Search of crystals of space group Cm for a specified value of transverse speed of sound

Calculations with PET-OMat-S in UPET 0.3.1 are carried out on 11 crystals of space group Cm, one at a time, to find one with a transverse speed of sound of 2.63 km/s, within 0.10 km/s.

The table below gives the known mean atomic mass of every candidate.

| candidate | mean atomic mass (u) |
|---|---|
| Zr3Hf5S4 | 107.86 |
| Al6AsP5 | 32.64 |
| ScAl2GaIn2N6 | 40.19 |
| Ge6SnPbTe8 | 111.41 |
| Co4NiCu5 | 61.22 |
| ZnHgS2 | 82.52 |
| CuAu2Sn3 | 135.60 |
| In2AuSb3 | 131.98 |
| Nb5TeSeS2 | 81.69 |
| Cd2Hg3Te4Se | 141.60 |
| Nb3VC2N2 | 47.71 |

In earlier results for crystals of space group Cm, those with a higher mean atomic mass have mostly shown a lower transverse speed of sound. The search makes use of this relation when selecting candidates. The first candidate is Ge6SnPbTe8, whose transverse speed of sound comes out as 1.70 km/s. This is too low, so a crystal with a lower mean atomic mass is chosen next: ZnHgS2, with a mean atomic mass of 82.52 u. It gives 1.95 km/s. The value lies below the target. The search therefore moves to Co4NiCu5, whose mean atomic mass of 61.22 u is lower, and obtains 2.60 km/s. This crystal is therefore the one sought, and the search ends after three runs.